At what biaxial strain in the (0001) plane does the volume per atom of Al2SbAs (P3m1) reach 26.64 Å³, within 0.08 Å³? Calculations with PET-OMAD-S in UPET answer the question. The calculations could be run only at -2, -1, 0, +1 and +2 %.

A first run at 0 % returns 25.90 Å³. The value stands too low at this point. Because stretching a crystal usually gives it more volume, the right move is clear. The search goes to +1 %. There it finds 26.29 Å³. Following a straight line through the last two points leads to about +1.9 %. The nearest setting on offer is +2 %, and it yields 26.68 Å³. It lies within the tolerance of the target. No further run is needed.